Our aim is to find the biaxial strain in the (001) plane at which MnS (I-4m2) has a mean nearest-neighbour distance of 2.3614 Å, within 0.0006 Å. To this end we carry out a series of PBE calculations in VASP. In answering this, we are restricted to the settings at which a run can be made, namely -2.25, -1.5, -0.75 and 0 %.

The search opens with a run at -1.5 %, which gives 2.3655 Å. We know that stretching a crystal usually moves its atoms apart. With the current value too high, this points us toward -2.25 %, and the run there gives 2.3615 Å. Since this is within the tolerance of the target, the search ends at this point.